Which of 15 crystals that contain silver has a density of 6.9 g/cm³, within 0.3 g/cm³? The density is calculated for one candidate at a time, with PBE in VASP. The candidates and their known mean atomic masses are listed below.

<table>
<tr><th>candidate</th><th>mean atomic mass (u)</th></tr>
<tr><td>ZnAg2O2 (P2_1/c)</td><td>63</td></tr>
<tr><td>AgAuPdBi (R-3m)</td><td>155</td></tr>
<tr><td>In7Ag4Sn (P-43m)</td><td>113</td></tr>
<tr><td>Y6MgAg (P-6m2)</td><td>83</td></tr>
<tr><td>CuAg11Sn4 (Pmm2)</td><td>108</td></tr>
<tr><td>Cu2Ag3PdSn2 (Pm)</td><td>99</td></tr>
<tr><td>In2CuAgSe2S2 (C2)</td><td>78</td></tr>
<tr><td>LiAgB2C2 (P-3m1)</td><td>27</td></tr>
<tr><td>AgPd3 (Cu3Au type)</td><td>107</td></tr>
<tr><td>Rb2AgBiCl6 (P4/mmm)</td><td>70</td></tr>
<tr><td>InAg (CsCl type)</td><td>111</td></tr>
<tr><td>Cu2AgIr (P2/m)</td><td>107</td></tr>
<tr><td>Ni3Ag3Sn2 (P-4m2)</td><td>92</td></tr>
<tr><td>CoAg (P4/nmm)</td><td>83</td></tr>
<tr><td>Ag2HN (R3m)</td><td>58</td></tr>
</table>

For crystals that contain silver, earlier results link the mean atomic mass and the density. A higher mean atomic mass mostly means a higher density. The choice of candidates follows this rule.

The search begins with AgAuPdBi. Its density is 13.0 g/cm³.

Too high. A crystal with a lower mean atomic mass is next. Ni3Ag3Sn2 has 92 u and gives 9.6 g/cm³.

A straight line through the last two results puts the target at a mean atomic mass of about 42 u. Of the candidates left, LiAgB2C2 comes nearest, with 27 u. It gives 5.0 g/cm³.

A linear estimate from the last two results gives a mean atomic mass of about 54 u. The closest remaining candidate is Ag2HN, at 58 u. It gives 7.0 g/cm³.

This matches the target of 6.9 g/cm³. The search stops with this crystal.